We run UPET 0.3.1 with PET-OMat-S on Mg2Cu (Fddd) and change the strain along [010] under uniaxial stress until the volume per atom lands on 17.94 Å³, within 0.02 Å³. The settings we can actually compute are -2, -1, 0, +1 and +2 %, and that is the full list.

Running first at +2 %, we get 18.21 Å³. Right now we are too high. Here the physics helps: stretching a crystal usually gives it more volume. That points us to +1 %, which gives 18.11 Å³. The linear estimate from the last two runs puts the target at about -0.7 %. So we go to -1 %, the nearest setting we have, which gives 17.93 Å³. That is within the tolerance, so we stop here after three runs.